**A search among crystals of space group Amm2 for a given transverse speed of sound: progress report**

We are looking for a crystal among 14 crystals of space group Amm2 whose transverse speed of sound is 1.885 km/s, to within 0.100 km/s. Each candidate is calculated with PET-OMAD-S in UPET, one after the other. The following table lists the mean atomic mass of each candidate, known before the search.

```
candidate      mean atomic mass (u)
Nb6BC3                           60
WMoN2                            77
Al4AsP3                          34
HfV3Si8                          46
Mg3ZnTeSe2S                      57
Sc6Al3GaN10                      28
HfTi3Si8                         46
Sr3Ca3Zn2Au2                     91
Ca2CdSb                          79
Zn2CdHg5Se4S4                   106
NbWSi2Ge2                        80
Zr2HfTiSi8                       53
Li2Nb3TeS6                       51
NbW2CN2                          83
```

A useful guide comes from earlier results for crystals of space group Amm2: where the mean atomic mass is higher, the transverse speed of sound is mostly lower.

1. Our first calculation was for HfV3Si8. Its transverse speed of sound is 3.901 km/s.
2. Too high. We therefore moved to a higher mean atomic mass and took NbWSi2Ge2, with 80 u. It yields 3.792 km/s.
3. The result is above the target, which points to a crystal with a higher mean atomic mass. Next is Zn2CdHg5Se4S4 (106 u), giving 1.563 km/s.
4. Too low. We therefore moved to a lower mean atomic mass and took Sr3Ca3Zn2Au2, with 91 u. It yields 1.635 km/s.
5. The target lies higher, so we went to a crystal with a lower mean atomic mass: NbW2CN2, at 83 u, which gives 3.712 km/s.

The search has ended without a match. Taken together, the results so far and the rule that guided the search place the wanted crystal at mean atomic mass between 83 u and 91 u, but none of the untried candidates falls in that range. The nearest result came from Sr3Ca3Zn2Au2, at 1.635 km/s.